Which biaxial strain in its plane puts the mean nearest-neighbour distance of AlI3 (single layer) at 2.7789 Å, within 0.0010 Å? Calculations with r2SCAN in GPAW 26.7.0 settle it. Runs are only available at 0, +1, +2 and +3 %.

The first run, at 0 %, gives 2.7701 Å.

So far the result is too low. Because stretching a crystal usually moves its atoms apart, the setting moves to +2 %, which gives 2.7872 Å.

A straight line through the last two runs reaches the target at about +1.0 %. The nearest available setting is +1 %, which gives 2.7783 Å.

Close enough to 2.7789 Å, so that ends the search after three runs.